Calculations with PySCF 2.15.1 at the LDA level are used to find the pressure at which K3AuO (Pm-3m) has a minimum direct gap of 0.287 eV ± 0.009 eV. Input structures: relaxed with r2SCAN. The permitted settings are 0, 1.5, 3 and 4.5 GPa. No other values can be requested.

Starting value: 0.481 eV at 0 GPa. After the first run, at a boundary setting, the value exceeded the target. The search continues on the one remaining side with 3 GPa, which yields 0.352 eV.

A straight line through the last two runs reaches the target at about 4.5 GPa. The nearest available setting is 4.5 GPa, which gives 0.292 eV. That lies within the tolerance, so no further runs are made.